## Tuning the mean nearest-neighbour distance of GaIn2P3 (I-4m2) by biaxial strain in the (110) plane

Objective: find the biaxial strain in the (110) plane at which the mean nearest-neighbour distance of GaIn2P3 (I-4m2) reaches 2.4372 Å within 0.0010 Å. Each run is a PBEsol calculation in VASP. Runs are available only at the following settings: -3, -2, -1 and 0 %.

Starting at -1 %, the result is 2.4523 Å. As stretching a crystal usually moves its atoms apart, a value that is too high indicates on which side to continue. The next run uses -2 % and yields 2.4447 Å. The last two results, joined by a straight line, put the target near -3.0 %. The run is made at -3 %, the closest available setting, and gives 2.4373 Å. This meets the target within the tolerance, which concludes the search.